To find the strain along [001] under uniaxial stress that brings the volume per atom of MnCoNi6 (Pmm2) to 11.129 Å³ (within 0.010 Å³), a series of PET-OMat-S calculations was run in UPET. Runs are available only at 0, +1.5, +3 and +4.5 %.

Starting at 0 % yields 11.048 Å³. Current result: too low. It is known that stretching a crystal usually gives it more volume. That points to +1.5 %, which gives 11.125 Å³. The result meets the target (11.129 Å³) within tolerance. Search complete.